Here's the question. At what thickness of a film with (110) faces does the ionisation energy of YScN2 (P4/mmm) reach 3.645 eV, within 0.020 eV? We answer it with HSE03 calculations in VASP. The geometries here were relaxed with PBE first. These calculations used them as they were. Runs are possible at 4.7, 7.1, 9.5 and 11.8 Å. That's the full list.

Start with 7.1 Å. It comes out at 3.594 eV.

We're below the target. Which way to move? One run can't say. So we try 11.8 Å, and get 3.657 eV.

That is inside the tolerance. We end the search after two runs.